We search for the strain along [1-100] under uniaxial stress that brings the volume per atom of GdScTe2 (R-3m) to 28.15 Å³. The tolerance is 0.01 Å³. All runs use PET-OMat-S in UPET. Calculations can be done for -1.6, -0.8, 0, +0.8 and +1.6 % and for no other setting.

The search begins with a run at 0 %, which gives 28.07 Å³. The value so far is too low. We know that stretching a crystal usually gives it more volume. This points to +0.8 % as the next setting. It gives 28.11 Å³. The last two runs, joined by a straight line, hit the target near +1.60 %. The closest available setting is +1.6 %, which gives 28.15 Å³. This falls within the tolerance of the target value, 28.15 Å³. The search ends after three runs.